The question addressed is which pressure brings the lattice parameter c of HfSnS4 (P-3m1) to 11.248 Å, within 0.030 Å. Answers are obtained from PBE+D3(BJ) calculations carried out in GPAW. Calculations are available only at the following settings: 0, 0.5, 1 and 2 GPa.

The initial setting is 2 GPa. This gives 11.173 Å. So far the value is too low. It is known that pressure usually shortens the lattice parameters. The search therefore moves to 0.5 GPa, and the result is 11.443 Å.

The results at 0.5 GPa and 2 GPa enclose the target. The intermediate setting 1 GPa is therefore tried, with the result 11.339 Å. The settings 1 GPa and 2 GPa are neighbours, and the target of 11.248 Å lies between their results, but neither result is within the tolerance. The closer of the two is 2 GPa, with 11.173 Å. A linear interpolation between them reaches the target at about 1.55 GPa.